### Choice of thickness of a film with (110) faces for a required surface energy in ZnO (rock salt)

The surface energy of ZnO (rock salt) depends on the thickness of a film with (110) faces. Target: 1.377 J/m², tolerance 0.002 J/m². Each run is a PBE calculation in Quantum ESPRESSO. We can run at 4.6, 7.7, 10.7 and 13.8 Å and at no other setting.

Start at 10.7 Å. Result: 1.382 J/m². Above target. We try 7.7 Å to learn which way to move. It gives 1.409 J/m².

The result moved away from the target. Next run is on the opposite side: 13.8 Å. It gives 1.377 J/m². This falls within the tolerance, and the search is done.

The table gives every run described above, in order of execution.

```json
[
  {"thickness (Å)": 10.7, "surface energy (J/m²)": 1.382},
  {"thickness (Å)": 7.7, "surface energy (J/m²)": 1.409},
  {"thickness (Å)": 13.8, "surface energy (J/m²)": 1.377}
]
```